The question: which of 9 crystals of space group R-3m that contain nitrogen has an elastic constant C44 of 109 GPa, within 3 GPa? The elastic constant C44 is calculated with PBE in the unnamed code, one candidate at a time. Earlier calculations give the formation energy of each candidate. The table lists these values.

| candidate | formation energy (eV/atom) |
|---|---|
| YSc4N5 | -1.824 |
| Hf3Ge3N8 | -0.602 |
| Sc4InN5 | -1.431 |
| Si2Ge3SnN8 | -0.061 |
| GeSnN2 | 0.615 |
| Sc5PN4 | -1.743 |
| TiTaN2 | -1.308 |
| ZrGeN2 | -0.525 |
| Ga3In2N5 | 0.211 |

Earlier results on crystals of space group R-3m that contain nitrogen help here. Where the formation energy is higher, the elastic constant C44 is mostly lower. The next candidate is chosen on this basis.

1. The first candidate is Hf3Ge3N8. Its elastic constant C44 comes out as 93 GPa.
2. The last result is too low. So the next candidate has a lower formation energy: Sc4InN5, at -1.431 eV/atom. It gives 109 GPa.

That crystal meets the target of 109 GPa. The search ends after two runs.